Pressure as a means of setting the lattice parameter c of HfB2 (P6/mmm)

For HfB2 (P6/mmm), the pressure is sought that yields a lattice parameter c of 3.398 Å, with a tolerance of 0.003 Å. Answers are obtained from PET-OMAD-S calculations carried out with UPET 0.3.1. Calculations could be carried out only at 0, 2.5, 5 and 10 GPa.

We begin at 0 GPa, which gives 3.456 Å. The current value is too high. As pressure usually shortens the lattice parameters, the appropriate next setting is 2.5 GPa, for which the calculation returned 3.441 Å. The straight line through the preceding two runs meets the target at roughly 9.7 GPa. At the nearest available setting, 10 GPa, the result is 3.398 Å. This value lies within the tolerance, and the search therefore ends after three runs.